# Target density for Te (P3_121): search over the biaxial strain in the (0001) plane

Calculations with PBE in the unnamed plane-wave code are used to find at which biaxial strain in the (0001) plane the density of Te (P3_121) comes to 6.209 g/cm³, within 0.020 g/cm³. Calculations can be done at -2, -1, 0, +1 and +2 % only.

At 0 %, the first run gives 6.034 g/cm³. The last result is too low, and stretching a crystal usually lowers its density. The next setting is −2 %. It yields 6.204 g/cm³. This lies within the tolerance. The search stops here, after two runs.